This entry tracks a search for the biaxial strain in the (001) plane that brings the volume per atom of KNbF6 (P4_2/mcm) to 18.24 Å³, within 0.03 Å³, using PET-OMat-S calculations in UPET 0.3.1. Calculations are available only at the following settings: -1, 0, +1 and +2 %.

The first run, at 0 %, gives 18.07 Å³.

The value so far is too low. Since stretching a crystal usually gives it more volume, the next setting to try is +1 %, which gives 18.26 Å³.

The search is finished: the result lies within the tolerance, reached in two runs.